The question: which of 13 crystals of space group Cm has a minimum optical phonon frequency of 114.4 cm⁻¹, within 3.0 cm⁻¹? The minimum optical phonon frequency is calculated with SevenNet-0 in SevenNet, one candidate at a time.

The following table lists the bulk modulus of the candidates. All values come from earlier calculations.

```
candidate     bulk modulus (GPa)
Al3In3Sb4As2               45.11
Zn3Be3Se2S4                71.85
Al3Ga2As2P3                78.62
YScIn2N4                  156.50
VMoH                      242.09
Zn5Cd3Se3S5                56.91
Ti3Ta4C7                  279.91
Al3GaSe6                   53.05
ScAlGaInS6                 58.41
Y3Al3In2N8                122.09
Zn3In2GeO8                144.55
Al4GaB3Sb8                 57.43
AlB5Sb6                    97.76
```

The trend holds within crystals of space group Cm. Earlier results link a higher bulk modulus to a higher minimum optical phonon frequency in most cases. So the bulk modulus guides the choice.

The search begins with Y3Al3In2N8, which gives 54.5 cm⁻¹. The result is too low. VMoH has a higher bulk modulus, namely 242.09 GPa. It comes out at 115.8 cm⁻¹. The target was 114.4 cm⁻¹. This crystal meets it, so the search stops here.